### Finding the pressure that gives RuO4 (C2/c) the wanted lattice parameter c

This memo tracks a search on RuO4 (C2/c). The pressure is varied until the lattice parameter c is 7.83 Å within 0.03 Å. All runs use vdW-DF-C09 in SIESTA 5.4.2. The run grid is fixed at 0, 2, 4, 6 and 8 GPa. Points between these settings cannot be run.

The first run is at 6 GPa. It gives 7.73 Å.
It is known that pressure usually shortens the lattice parameters. The value is too low, so 2 GPa is the next setting. It gives 7.96 Å.
By a straight line through the last two results, the target lies at about 4.3 GPa. Closest setting: 4 GPa. It gives 7.83 Å.
This falls within the tolerance, and the search is done.